The aim is to find the biaxial strain in the (10-10) plane at which ThLaRu6B4 (P6/mmm) has a density of 10.814 g/cm³, to within 0.020 g/cm³. The runs use r2SCAN in the unnamed code. Only a fixed set of settings can be run here: -3, -2, -1 and 0 %.

The first run, at 0 %, gives 10.440 g/cm³. We are too low at the moment. Since stretching a crystal usually lowers its density, -1 % is the sensible next step. It comes out at 10.563 g/cm³. The last two runs, joined by a straight line, point to about -3.0 %. So the next run is at -3 %, the nearest setting available, and it gives 10.808 g/cm³. Good enough. The search is finished.